The lattice parameter b of ScAlO3 (C2/c) is to be brought to 5.205 Å, within 0.004 Å, by adjusting the pressure. Each setting is calculated with SevenNet-l3i5 using SevenNet 0.13.0. Calculations are available only at the following settings: 0, 4, 8 and 12 GPa.

Starting at 0 GPa, the result is 5.234 Å.
Because pressure usually shortens the lattice parameters, a value that is too high points the search towards 8 GPa, where the result is 5.173 Å.
A straight line through the last two runs reaches the target at about 3.8 GPa. The nearest available setting is 4 GPa, which gives 5.202 Å.
This is within the tolerance, and the search ends after three runs.